This brief looks among 10 films that contain calcium for one with an ionisation energy of 5.169 eV, with a tolerance of 0.200 eV. Runs use r2SCAN in the unnamed plane-wave code, one candidate at a time. I start from the band gaps of the candidates, which earlier calculations provide:

```json
[
  {"candidate": "CaZnBiF(100)", "crystal structure": "P4/nmm", "film": "4.2 Å", "band gap (eV)": 0.44},
  {"candidate": "CaMg2Sb2(10-11)", "crystal structure": "P-3m1", "film": "14.2 Å", "band gap (eV)": 1.21},
  {"candidate": "SrCa2F6(10-10)", "crystal structure": "P-3m1", "film": "13.6 Å", "band gap (eV)": 6.45},
  {"candidate": "Sr2Ca2Bi2O(100)", "crystal structure": "Imm2", "film": "9.6 Å", "band gap (eV)": 0.48},
  {"candidate": "CaSO4(100)", "crystal structure": "Cmcm", "film": "7.0 Å", "band gap (eV)": 6.47},
  {"candidate": "CaWO4(101)", "crystal structure": "I4_1/a", "film": "4.7 Å", "band gap (eV)": 5.56},
  {"candidate": "Ca2BrCl3(11-20)", "crystal structure": "P-6m2", "film": "4.7 Å", "band gap (eV)": 5.39},
  {"candidate": "Sr3Ca2PbCl12(11-20)", "crystal structure": "–", "film": "8 Å, Ca at the surface", "band gap (eV)": 4.54},
  {"candidate": "Ca4P2O(100)", "crystal structure": "I4/mmm", "film": "11.3 Å", "band gap (eV)": 0.43},
  {"candidate": "CaSb2O6(11-20)", "crystal structure": "P-31m", "film": "8.0 Å", "band gap (eV)": 2.36}
]
```

Among films that contain calcium, a larger band gap has mostly gone with a higher ionisation energy in earlier results. This guides which candidate I try next.

My first run is for Ca4P2O(100). The ionisation energy is 2.957 eV. Too low. I pick CaSb2O6(11-20), with a larger band gap of 2.36 eV, and get 7.446 eV. The linear estimate from the last two runs is a band gap near 1.38 eV. The closest remaining candidate is CaMg2Sb2(10-11), at 1.21 eV. It gives 5.146 eV. That puts it within the tolerance of the target, so this is the crystal sought, found after three runs.